Finding the biaxial strain in the (0001) plane that gives V3Pb (P6_3/mmc) the wanted volume per atom

Here we search for the biaxial strain in the (0001) plane that gives V3Pb (P6_3/mmc) a volume per atom of 16.235 Å³, within 0.020 Å³. Each run is a calculation with PET-OMat-S in UPET. We can only run the calculations at the following settings: -1, -0.5, 0, +0.5 and +1 %. Values in between are not available.

At +1 %, the first calculation gives 16.706 Å³.

The current result is too high. We can use what we know, namely that stretching a crystal usually gives it more volume, to pick 0 % as the next setting. It gives 16.465 Å³.

A straight line through the last two runs reaches the target at about -0.95 %. The nearest setting available is -1 %, and it gives 16.224 Å³.

Good, that lies within the tolerance of the target value. The search ends here.